Which of the crystals of space group C2/m that contain silver has the wanted density

Among 12 crystals of space group C2/m that contain silver, we look for a density of 10.6 g/cm³, within 0.4 g/cm³. Calculations with EAM in LAMMPS test the candidates one after another.

For every candidate, the mean atomic mass is known in advance:

| candidate | mean atomic mass (u) |
|---|---|
| Ni5Ag2 | 72.7 |
| CuAgPd2 | 96.1 |
| TiAg | 77.9 |
| Al6Ag | 38.5 |
| TaAg5 | 120.0 |
| AgAuPd2 | 129.4 |
| CoCuAg2 | 84.6 |
| Ag | 107.9 |
| Ag3W5 | 155.4 |
| AgPt4 | 177.6 |
| Cu6Ag | 69.9 |
| AgAu3 | 174.7 |

Among crystals of space group C2/m that contain silver, a higher mean atomic mass mostly goes with a higher density. Earlier results show this. We use it to pick the next candidate. For Al6Ag, the first candidate, the calculation gives 3.8 g/cm³. This falls short. A higher mean atomic mass should help, so Ag is tried. Its mean atomic mass is 107.9 u, its result 10.5 g/cm³. That is close enough to 10.6 g/cm³. The search ends after two runs.